The goal is to find the biaxial strain in the (0001) plane at which the mean nearest-neighbour distance of Ni7Si4 (P-6m2) comes to 2.3149 Å, give or take 0.0006 Å. The tool for this is MACE-MPA-0, run in MACE. The calculations could be run only at -0.5, 0, +0.5 and +1 %.

At +0.5 %, the first calculation yields 2.3222 Å. The value stands too high at this point. Because stretching a crystal usually moves its atoms apart, the right move is clear. The search goes to 0 %. There it finds 2.3184 Å.

Following a straight line through the last two points leads to about -0.46 %. The nearest setting on offer is -0.5 %, and it yields 2.3148 Å. It lies within the tolerance of the target. No further run is needed.

For reference, the following table collects each run from the text in its original order.

```
strain (%)  mean nearest-neighbour distance (Å)
0.5                                      2.3222
0                                        2.3184
-0.5                                     2.3148
```